**A hunt through crystals that contain germanium for a given longitudinal speed of sound**

Can one of 15 crystals that contain germanium reach a longitudinal speed of sound of 4.366 km/s? A match within 0.200 km/s counts. We test candidates one after another with MACE-MPA-0, run in MACE.

Past calculations have worked out the volume per atom for each of these crystals. The table below collects them.

```
candidate     structure  volume per atom (Å³)
NiPd2PtGe4           Pm                  15.9
Mn3Cd2Re3Ge4       Cmmm                  17.7
Li4ZnGeO4          C2/m                  10.8
Rb4GeO4             P-1                  22.2
Si4GeSnC2           I-4                  16.1
CoNi3Si3Ge           Pm                  12.3
CoNi2Si3Ge3        Imm2                  14.5
TiNbSiGeO8        I-4m2                  10.9
Si2GeSnO8           P-1                   9.5
GeSnPb3              Cm                  37.0
Cu4SiGeO8           I-4                  12.0
ZrNbSiGe           Pmmm                  17.5
NbWGe4             C2/m                  16.0
Ga2Ge            I4/mcm                  19.9
MnCoGe2            C2/m                  13.6
```

For crystals that contain germanium, earlier results point one way. When the volume per atom is larger, the longitudinal speed of sound is mostly lower. That helps decide which candidate to try.

We start with Cu4SiGeO8. The result is 5.400 km/s. To bring the value down, we need a larger volume per atom. Si4GeSnC2 has 16.1 Å³ and gives 5.744 km/s. The result for Si4GeSnC2 moved away from the target, against the rule of thumb. So the volume per atom is not all that counts. The search goes on. To bring the value down, we need a larger volume per atom. Rb4GeO4 has 22.2 Å³ and gives 3.284 km/s. A straight line through the last two results puts the target at a volume per atom of about 19.5 Å³. Of the crystals left, Ga2Ge comes closest, at 19.9 Å³. It gives 3.254 km/s. Against expectation, Ga2Ge moved the value away from the target. The volume per atom is only part of the story. We keep looking. To bring the value up, we need a smaller volume per atom. ZrNbSiGe has 17.5 Å³ and gives 5.611 km/s. A linear estimate puts the ideal volume per atom at about 18.8 Å³. Among those left, Mn3Cd2Re3Ge4 is nearest with 17.7 Å³. It gives 4.431 km/s. The result is within the tolerance of the target value. This crystal is the answer.